I used SCAN in VASP to find which of 8 films that contain tin reaches an ionisation energy of 6.025 eV. The tolerance was 0.100 eV, and each run covered one candidate. I took structures that had already been relaxed with PBEsol.

Each candidate's band gap is known from earlier calculations, as follows:

| candidate | crystal structure | film | band gap (eV) |
|---|---|---|---|
| Si3Sn(010) | Fmm2 | 19.2 Å, H-capped | 0.6 |
| MgSnO3(0001) | R-3 | 18.8 Å | 3.5 |
| SrSnS2(110) | – | 8 Å, Sn at the surface | 1.2 |
| SnS(010) | Pnma | 8.1 Å | 1.3 |
| SnPbTeS(11-20) | R3m | 8.6 Å | 1.0 |
| GeSn2Te2Se(11-20) | P3m1 | 4.3 Å | 0.9 |
| GeSnO4(010) | P2_1/c | 9.3 Å | 2.2 |
| SiGeSn2O8(010) | Cmm2 | 9.6 Å | 1.1 |

I went by a trend seen in earlier results for films that contain tin. Those with a larger band gap mostly have a higher ionisation energy.

1. SnPbTeS(11-20) came first. Its ionisation energy is 4.648 eV.
2. Too low, so I picked GeSnO4(010), whose band gap is larger at 2.2 eV. Its result is 8.553 eV.
3. Joining the last two results with a straight line, the target falls at a band gap of about 1.4 eV. Of the remaining crystals, SnS(010) is closest, at 1.3 eV. It gives 5.306 eV.

I stopped the search after three runs without a match. We were aiming for 6.025 eV. The results and the search rule put the wanted band gap between 1.3 eV and 2.2 eV. No candidate left untried has a band gap in that window. The closest was SnS(010), with 5.306 eV.